To find the uniaxial strain along x at which SnO2 (rutile) has a pressure of 6.3 GPa within 0.2 GPa, runs at several settings are calculated with LDA in the unnamed plane-wave code. Calculations are available only at -3, -2.4, -1.8, -1.2 and -0.6 %.

The search begins at -1.8 %, which gives 3.6 GPa. So far the value is too low. It is known that stretching a crystal lowers the pressure in it, and this points to -2.4 % as the next setting. The calculation there gives 4.9 GPa. On a straight line through the last two runs, the target falls at roughly -3.05 %. The next run is therefore at -3 %, which gives 6.2 GPa. This meets the target of 6.3 GPa within the tolerance, which ends the search.